Here the strain along [100] under uniaxial stress is varied until the density of KSc2AgO4 (C2/m) lies within 0.01 g/cm³ of 4.75 g/cm³. Every run uses PBEsol and the program GPAW 26.7.0. Only the settings -3, -1.5, 0, +1.5 and +3 % can be computed. Intermediate values are not available.

We begin at -1.5 % and obtain 4.80 g/cm³. It is known that stretching a crystal usually lowers its density. With the present result too high, that points us towards +1.5 %, and the calculation there gives 4.71 g/cm³. From a linear estimate, about +0.2 % should hit the target. The closest available setting is 0 %, and its result is 4.75 g/cm³. The value is now close enough to 4.75 g/cm³, and no further runs are needed.

Below, the runs just described are set out in the order in which they were carried out.

| strain (%) | density (g/cm³) |
|---|---|
| -1.5 | 4.80 |
| 1.5 | 4.71 |
| 0 | 4.75 |